**Finding the shear strain between [100] and [010] for a target mean nearest-neighbour distance in FePt (Imm2)**

We look for the shear strain between [100] and [010] at which FePt (Imm2) has a mean nearest-neighbour distance of 2.620 Å. A deviation of up to 0.002 Å is accepted. The calculations use MEAM in LAMMPS. We can run calculations at the following settings only: 0, +1.8, +3.6 and +5.4 %.

The search starts at +5.4 %. The result is 2.602 Å.

The first run was made at a setting at one end of the range, and its value was too low, so only settings on one side remain. The next run therefore uses +3.6 %, which gives 2.619 Å.

The result lies within the tolerance. The search took two runs in total.